### Which of the crystals of three elements has the wanted band gap

Which of 10 crystals of three elements has a band gap of 3.12 eV, within 0.20 eV? The band gap is calculated with PBE0@PBE in GPAW 26.7.0, one candidate at a time. The crystal structures were relaxed beforehand with PBEsol. For every candidate, the mean atomic mass is already known:

```json
[
  {"candidate": "GaBP2 (P3m1)", "mean atomic mass (u)": 35.62},
  {"candidate": "ZnSiN2 (Pna2_1)", "mean atomic mass (u)": 30.37},
  {"candidate": "Al2InN3 (Cmc2_1)", "mean atomic mass (u)": 35.13},
  {"candidate": "CaZnO2 (P3m1)", "mean atomic mass (u)": 34.36},
  {"candidate": "Al3InAs4 (Pm)", "mean atomic mass (u)": 61.93},
  {"candidate": "SnPBr (Cm)", "mean atomic mass (u)": 76.53},
  {"candidate": "Zn2In2O5 (P6_3/mmc)", "mean atomic mass (u)": 48.93},
  {"candidate": "AlInO3 (R32)", "mean atomic mass (u)": 37.96},
  {"candidate": "MgZnO2 (Pmm2)", "mean atomic mass (u)": 30.42},
  {"candidate": "LiBiF6 (R-3)", "mean atomic mass (u)": 41.24}
]
```

In earlier results for crystals of three elements, those with a higher mean atomic mass mostly had a smaller band gap. This rule shapes which candidate comes next.

1. We start with Al3InAs4. The calculation gives 2.62 eV.
2. The result falls short. We turn to a crystal with a lower mean atomic mass: Zn2In2O5, at 48.93 u. Its result is 3.20 eV.

It lies within the tolerance, so this is the crystal that was sought. The search took two runs.